AlBN2 (Pmm2): volume per atom controlled by pressure

Which pressure gives AlBN2 (Pmm2) a volume per atom of 11.52 Å³, to within 0.10 Å³? rev-vdW-DF2 runs in Quantum ESPRESSO settle this. The accessible settings are limited to 0, 1.5, 3 and 4.5 GPa.

The first run, at 1.5 GPa, gives 11.22 Å³. So far the value is too low, and pressure lowers the volume per atom. Hence the next run uses 0 GPa. Result: 11.74 Å³. The target 11.52 Å³ lies between the results of the neighbouring settings 0 GPa and 1.5 GPa, yet both miss the tolerance. Closest: 0 GPa, giving 11.74 Å³. Linear interpolation puts the target at about 0.6 GPa.